Screening crystals of space group P3m1 for a target minimum direct gap

Among 11 crystals of space group P3m1, the search looks for a minimum direct gap of 1.78 eV, within 0.08 eV. Each candidate is calculated in turn with HSE06@PBE in GPAW. Before these calculations, each structure was relaxed with PBE.

Each candidate's mean atomic mass is known beforehand, as listed below.

| candidate | mean atomic mass (u) |
|---|---|
| AlIn2P3 | 58.26 |
| Al2InN3 | 35.13 |
| SiC2 | 17.37 |
| Tl9Sb2AsS9 | 116.50 |
| MgZn3S4 | 43.59 |
| MgSiN2 | 20.10 |
| Ga2AsP | 61.34 |
| Al2Ga3In3N8 | 44.98 |
| MgZn2Cd3O6 | 49.02 |
| AlGaSbAs | 73.35 |
| Zn3HgS4 | 65.62 |

Earlier results show a pattern for crystals of space group P3m1. Those with a higher mean atomic mass mostly have a smaller minimum direct gap, which guides the next pick. The search starts with AlGaSbAs, which gives 0.74 eV. Too low. Next comes MgZn3S4, with a lower mean atomic mass of 43.59 u, giving 3.29 eV. A straight line through the last two results puts the target at a mean atomic mass of about 61.21 u. Of those left, Ga2AsP comes nearest (61.34 u) and gives 1.43 eV. Joining the last two results by a straight line points to a mean atomic mass of about 58.00 u. Among the rest, AlIn2P3, at 58.26 u, is closest. Its result is 1.77 eV. This is the crystal that was sought, and the search ends.